Target volume per atom of BiSb3Te6 (R3m): scan over biaxial strain in the (0001) plane

The question was at which biaxial strain in the (0001) plane the volume per atom of BiSb3Te6 (R3m) would come to 31.96 Å³, with a tolerance of 0.07 Å³. Calculations with PBE+D3(BJ) in Quantum ESPRESSO were used to answer it. The available settings were -4.5, -3, -1.5 and 0 %, and no runs were made at other values.

At -1.5 %, the first calculation gave 31.49 Å³.

The next setting followed from physics: stretching a crystal usually gives it more volume. As the value was too low, we ran 0 %, which gave 31.93 Å³. That result was close enough to 31.96 Å³, so the search stopped after two runs.